### Selecting from crystals that contain gallium by band gap

Here the question is which of 13 crystals that contain gallium reaches a band gap of 1.62 eV, within 0.10 eV. The candidates are calculated with BLYP in Quantum ESPRESSO, one at a time. These calculations start from structures that had been relaxed with PBE, not with the method used for the values themselves. Each candidate's mean atomic mass is known in advance. The values are as follows.

```
candidate      structure  mean atomic mass (u)
La2AlGaO6            R-3                  47.1
GaIn4SbAs4          I4mm                  95.0
YGa5Co            P4/mmm                  70.9
GaNi6Bi             Pmm2                  78.9
Ga3In2Sb4P           R3m                  95.7
GaAlP2               R3m                  39.7
AlGa2BN4              Cm                  29.2
ScAlGaN3            Imm2                  30.6
GaIn4As4P           I4mm                  86.0
Al2GaB3P3N3         P31m                  24.3
GaN          zinc blende                  41.9
Ga2Tl2Te3Se         Fmm2                 126.2
Zn3GaInO6            R3m                  43.3
```

The choice is guided by earlier results for crystals that contain gallium. In these, a higher mean atomic mass mostly comes with a smaller band gap.

First we calculate ScAlGaN3 and obtain 1.76 eV. Too high. GaAlP2, with a higher mean atomic mass of 39.7 u, comes next. It yields 1.70 eV. This crystal therefore meets the target, and the search stops after two runs.